To find which of 10 crystals that contain calcium has a mean nearest-neighbour distance of 2.905 Å within 0.030 Å, calculations with PBEsol in VASP 6.6.1 were carried out candidate by candidate.

The following table gives the known mean atomic mass of every candidate.

| candidate | mean atomic mass (u) |
|---|---|
| CaZrSi2 (Amm2) | 46.9 |
| Ca3SeO2 (I4/mmm) | 38.5 |
| Sr2CaTi3O9 (P4/mmm) | 33.5 |
| CaSn3Se2S2 (P4/mmm) | 77.3 |
| Ca2TiTaO6 (I4/m) | 40.5 |
| Ca2Mg4Bi3P (P3m1) | 83.5 |
| CaNi2Si2 (I4/mmm) | 42.7 |
| Ba2CaGe4PbO12 (I4/mmm) | 50.2 |
| CaPb3S4 (Pm-3m) | 98.7 |
| BaCaGe2H4O8 (I-4) | 28.4 |

Earlier results for crystals that contain calcium show that those with a higher mean atomic mass mostly have a larger mean nearest-neighbour distance. This relation was used to guide the choice of candidates. First, Ca2TiTaO6 was calculated, yielding a mean nearest-neighbour distance of 2.068 Å. A crystal with a higher mean atomic mass was needed after this low value, and CaSn3Se2S2, at 77.3 u, was calculated, giving 2.918 Å. This crystal was therefore identified as the one sought, after two runs.